Target: a minimum direct gap of 2.21 eV, within 0.10 eV, for one of 11 crystals that contain germanium. Calculations are done one at a time with r2SCAN+rVV10 in VASP 6.6.1. All calculations start from structures relaxed with PBEsol.

The mean atomic mass, already known, is listed for each candidate:

| candidate | mean atomic mass (u) |
|---|---|
| Si3Ge4Sn3 (Cm) | 73.09 |
| Ti2SiGeN4O2 (P1) | 28.45 |
| SiGe5N8 (R-3m) | 35.95 |
| HfGeO4 (I-4m2) | 52.52 |
| Si5Ge2 (R3m) | 40.81 |
| SiGe5N8 (I-4) | 35.95 |
| Sc2GeTe2Se2 (I-4m2) | 82.24 |
| ZrHf2GeO8 (C2/m) | 54.07 |
| Zr2SiGeO8 (Pmmm) | 34.26 |
| Ge2SiN4 (Imma) | 32.77 |
| PbGeO3 (C2/m) | 65.57 |

Among crystals that contain germanium, a higher mean atomic mass mostly goes with a smaller minimum direct gap, according to earlier results. The choice follows this. First candidate: Si3Ge4Sn3, with a minimum direct gap of 0.47 eV. The result is below target. Next comes Si5Ge2, whose mean atomic mass is lower at 40.81 u, and it gives 1.31 eV. To bring the value up, Ti2SiGeN4O2 is chosen (mean atomic mass 28.45 u, lower). Result: 2.90 eV. A straight line through the last two results puts the target at a mean atomic mass of about 33.81 u. Nearest among those left is Zr2SiGeO8 (34.26 u), which gives 1.97 eV. By a straight-line estimate the target lies at a mean atomic mass of about 32.76 u. Next is Ge2SiN4 (32.77 u), the closest left: 2.87 eV. Nothing found. The rule and the results so far put the wanted mean atomic mass between 32.77 u and 34.26 u. No candidate left untried lies in that window. Nearest was Zr2SiGeO8, at 1.97 eV.